The task is to find, among 16 films that contain manganese, a crystal whose surface energy is 1.314 J/m² to within 0.070 J/m². Each candidate is calculated separately using VASP with PBE. Earlier calculations already provide the mean nearest-neighbour distance of each candidate. I list these values here.

| candidate | crystal structure | film | mean nearest-neighbour distance (Å) |
|---|---|---|---|
| MnCo2Pd(110) | P4mm | 3.9 Å | 2.41 |
| MnFeNi2(110) | P4/mmm | 3.7 Å | 2.44 |
| MnPt3(111) | Cu3Au type | 6.8 Å | 2.75 |
| Mn3Si(110) | Fm-3m | 8.0 Å | 2.42 |
| MnCdTe2(10-10) | P-3m1 | 11.0 Å | 2.91 |
| LaMn2Ge2(101) | I4/mmm | 11.4 Å | 2.56 |
| MnCo2Au(110) | Pmm2 | 6.4 Å | 2.45 |
| MnFe2CoNi2(001) | P2/m | 6.1 Å | 2.43 |
| Mn2ZnNi(110) | P4/mmm | 4.1 Å | 2.47 |
| LaMnSi2(001) | Cmcm | 4.0 Å | 2.57 |
| Na2MnCl4(010) | Pbam | 18.1 Å | 2.59 |
| MnCoNiPd(110) | Pmm2 | 6.5 Å | 2.48 |
| TaMnSi4(100) | C2/m | 11.7 Å | 2.48 |
| MnCrTe2(11-20) | P-3m1 | 6.3 Å | 2.71 |
| MnTe(11-20) | NiAs type | 8.4 Å | 2.77 |
| EuMnO2(11-20) | R-3m | 3.4 Å | 2.05 |

Among films that contain manganese, earlier results show that a larger mean nearest-neighbour distance mostly goes with a lower surface energy. I let this guide which candidate to try.

1. I started with Mn3Si(110). Its surface energy comes out as 2.676 J/m².
2. Since the result is too high, I moved to MnTe(11-20), whose mean nearest-neighbour distance is larger at 2.77 Å. The result is 0.425 J/m².
3. A straight line through the last two results puts the target at a mean nearest-neighbour distance of about 2.63 Å. Of the remaining candidates, Na2MnCl4(010) comes nearest (2.59 Å), and it gives 0.217 J/m².
4. The rule of thumb failed for Na2MnCl4(010), whose result moved away from the target. The mean nearest-neighbour distance alone does not settle it, so the search continues. Since the result is too low, I moved to MnFe2CoNi2(001), whose mean nearest-neighbour distance is smaller at 2.43 Å. The result is 1.859 J/m².
5. The value is above the target. I therefore chose LaMn2Ge2(101), with its larger mean nearest-neighbour distance of 2.56 Å, and got 1.339 J/m².

This is the crystal I was looking for, so the search ends after five runs.